# Selection by minimum direct gap among crystals that contain tellurium

This section searches 12 crystals that contain tellurium for one whose minimum direct gap is 0.19 eV, within 0.02 eV. Each candidate is calculated separately with PBEsol+D3(BJ) in SIESTA. Structural relaxation preceded these calculations and was performed with PBE+D3(BJ).

The table below lists each candidate together with its mean atomic mass, which is already known.

| candidate | structure | mean atomic mass (u) |
|---|---|---|
| Al4Te2SeS | P3m1 | 59.27 |
| GeSnBi4Te8 | Cm | 146.29 |
| In8Te2Se3S3 | Pm | 94.18 |
| BiSbTeSe2 | R3m | 123.26 |
| BiSbTeSe2 | P2/m | 123.26 |
| In8TeSe6S | R3m | 97.00 |
| Ga3In9TeSe6S5 | P31m | 83.51 |
| Bi3SbTe6 | Pm | 151.43 |
| In6TeSe4S | Cm | 97.04 |
| InTe | R3m | 121.21 |
| BiSbTe2Se | P2_1/m | 132.98 |
| Ga3InTeSe3 | P3m1 | 86.06 |

Earlier results for crystals that contain tellurium show that a higher mean atomic mass mostly goes with a smaller minimum direct gap. This tendency guided the choice of candidates. Starting with In8Te2Se3S3, the calculated value is 0.41 eV. This result is too high, so a crystal with a higher mean atomic mass is taken next: BiSbTeSe2 (R3m), with 123.26 u. It gives 0.35 eV. The result lies above the target, so BiSbTe2Se, whose mean atomic mass is higher at 132.98 u, is calculated next. It yields 0.30 eV. To lower the result, a candidate with a higher mean atomic mass is selected: GeSnBi4Te8 (146.29 u), giving 0.22 eV. The straight line through the two latest results indicates a mean atomic mass of about 151.28 u. Among those left, Bi3SbTe6, at 151.43 u, is nearest. It yields 0.19 eV. Its value lies within the tolerance, and it is thus the crystal sought.